This search goes through 14 crystals that contain indium to find a shear modulus of 23.6 GPa, within 3.0 GPa. We calculate the shear modulus with SevenNet-0 in SevenNet 0.13.0 for one crystal at a time.

The table below lists the formation energy of every candidate, taken from earlier calculations.

| candidate | structure | formation energy (eV/atom) |
|---|---|---|
| In5As2P3 | I-4m2 | -0.2184 |
| Sc3GaInN5 | R3m | -1.1146 |
| In6As5P | Cm | -0.2253 |
| Ga2In2SbP3 | Pm | -0.2244 |
| Mg2Al3InO8 | Cm | -2.6403 |
| YAl2InN4 | C2/m | -0.8647 |
| In2Ni3Bi2 | C2/m | -0.0787 |
| In2CO | P3m1 | -0.1029 |
| Ba3InCdSb4 | Cm | -0.8087 |
| AlInS3 | P6_3/mmc | -0.7402 |
| In2Sn2IBrO6 | Fmmm | -0.9115 |
| YSc2In2N5 | Cm | -1.0142 |
| Al2GaInSb4 | I-42m | -0.1560 |
| AlGaInSb3 | P1 | -0.0224 |

Among crystals that contain indium, a higher formation energy mostly goes with a lower shear modulus, as earlier results show. The search uses this to choose its candidates.

Starting with Ga2In2SbP3, we find a shear modulus of 20.4 GPa. Since the value is too low, we choose In6As5P, with a lower formation energy of -0.2253 eV/atom. The calculation gives 18.1 GPa. The value for In6As5P moves the wrong way. Clearly the formation energy is not all that counts. Since the value is too low, we choose AlInS3, with a lower formation energy of -0.7402 eV/atom. The calculation gives 21.9 GPa. That matches the target of 23.6 GPa, and the search stops after three runs.